Exercise: a search through crystals that contain tin for a chosen maximum zone-centre phonon frequency without LO shift

We have 14 crystals that contain tin and want the one with a maximum zone-centre phonon frequency without LO shift of 766 cm⁻¹, allowing 20 cm⁻¹. The maximum zone-centre phonon frequency without LO shift is calculated with PBE in SIESTA 5.4.2 for one candidate at a time.

For each candidate, the bulk modulus is known from earlier calculations, as shown in the table.

| candidate | bulk modulus (GPa) |
|---|---|
| Ti3Sn (Cu3Au type) | 111 |
| Ni2AuSn (Heusler) | 148 |
| Si4SnC5 (I-4m2) | 185 |
| InAg2Sn (Cmmm) | 64 |
| CdAg2Sn (P3m1) | 64 |
| LiMgAuSn (F-43m) | 67 |
| Sr2HfSnO6 (C2/m) | 147 |
| SnC (zinc blende) | 112 |
| CuSn2 (fluorite) | 66 |
| LiMgPdSn (F-43m) | 75 |
| Cu3Ag3Sn2 (Pm) | 92 |
| SiSn3O8 (Immm) | 175 |
| Mg4GeSn (P4/mmm) | 46 |
| TiSnSe4 (Imma) | 32 |

We pick candidates with one trend in mind. In earlier results for crystals that contain tin, a higher bulk modulus mostly came with a higher maximum zone-centre phonon frequency without LO shift.

1. The first candidate is Ti3Sn, and its maximum zone-centre phonon frequency without LO shift comes out as 239 cm⁻¹.
2. That is too low, so the next candidate should have a higher bulk modulus: Si4SnC5, with 185 GPa. It gives 868 cm⁻¹.
3. Fitting a straight line through the last two results, the target lies near a bulk modulus of 173 GPa. So we try SiSn3O8, with a bulk modulus of 175 GPa, and obtain 771 cm⁻¹.

The calculation for SiSn3O8 gives 771 cm⁻¹, which meets the target. We needed three runs.